Among 13 crystals of space group P3m1, we look for one with a Fermi velocity of 4.9 ×10⁵ m/s, within 0.1 ×10⁵ m/s. The Fermi velocity is calculated with r2SCAN in the unnamed code for one candidate after another. The crystal structures used here had been relaxed beforehand with PBEsol. For every candidate the mean atomic mass is known beforehand, and we list it below.

| candidate | mean atomic mass (u) |
|---|---|
| PtTeSe | 133.9 |
| ZrCrCN | 42.3 |
| AlAuTe2 | 119.8 |
| CoCuAg | 76.8 |
| WSiC2 | 59.0 |
| TaCo2Cu | 90.6 |
| CrMoCN | 43.5 |
| CoCu2Ru | 71.8 |
| CoCu2Ag | 73.5 |
| TiCo2Cu | 57.3 |
| LiNiSO | 28.4 |
| AlCuAg2 | 76.6 |
| MnFeNi | 56.5 |

For crystals of space group P3m1, earlier results suggest that mean atomic mass and Fermi velocity mostly rise together. A candidate with a higher mean atomic mass is therefore likely to have a higher Fermi velocity, and we choose accordingly.

First we calculate ZrCrCN and find 2.9 ×10⁵ m/s.

Too low, then, and so the next candidate should have a higher mean atomic mass. We take CoCuAg (76.8 u) and find 4.9 ×10⁵ m/s.

This value is within the tolerance, so this crystal is the one we wanted.